Which pressure gives CdHgTeS (R3m) a volume per atom of 29.3 Å³, within 0.1 Å³? We address this with PBEsol calculations in VASP. Calculations are available only at 0, 0.5, 1 and 2 GPa.

At 0 GPa, the first calculation yields 29.6 Å³. The current result is too high. It is known that pressure lowers the volume per atom. This points to 0.5 GPa, which yields 29.3 Å³. The search is complete after two runs, as this result lies within the tolerance.